Determination of the share of Sc replaced by Y at which ScAlInN3 (P3m1) attains a prescribed lattice parameter a

The aim is to find the share of Sc replaced by Y that brings the lattice parameter a of ScAlInN3 (P3m1) to 3.219 Å, within 0.005 Å. This is done by a sequence of calculations with SevenNet-0+D3(BJ) in SevenNet 0.13.0. The settings open to calculation are restricted to 0, 25, 50, 75 and 100 %.

A value of 3.200 Å results from the first run, at 75 %. This value is too low. Since a single run does not show in which direction to proceed, a second run is made at 25 %. It gives 3.151 Å. From a straight line through the two most recent results, the target is expected at about 94 %. At 100 %, the closest setting available, 3.217 Å is obtained. This value lies within the tolerance of the target, so the search is concluded after three runs.